**The isotopically pure lattice thermal conductivity at 300 K of MgS (rock salt) as a function of the biaxial strain in the (001) plane**

To find out at which biaxial strain in the (001) plane the isotopically pure lattice thermal conductivity at 300 K of MgS (rock salt) equals 21.7 W/(m K) to within 0.4 W/(m K), a series of PBEsol calculations was run in VASP 6.6.1. Only the settings -1, 0, +1 and +2 % were available for the runs.

Starting at 0 %, the calculation returns 19.0 W/(m K). As the value so far is too low and one run gives no direction, a second calculation at -1 % was carried out, with the result 21.8 W/(m K). That is within the tolerance, so this run concluded the search. By interpolating between the runs, exactly 21.7 W/(m K) would correspond to a setting of about -0.96 %.